Question: at which pressure does the mean nearest-neighbour distance of ZnS (zinc blende) reach 2.3273 Å, within 0.0020 Å? I answer it with Stillinger-Weber calculations in LAMMPS 22 Jul 2025. My calculations are restricted to 0, 1.5, 3 and 6 GPa, so the answer has to come from those runs.

At 3 GPa the first run gives 2.3171 Å.
The last result is too low, and pressure usually brings the atoms closer together. I therefore chose 0 GPa as the next setting. Result: 2.3408 Å.
Taking the last two points as a straight line puts the target at roughly 1.7 GPa, so I go to 1.5 GPa, the nearest setting. It gives 2.3276 Å.
That is within the tolerance, so I stop here after three runs.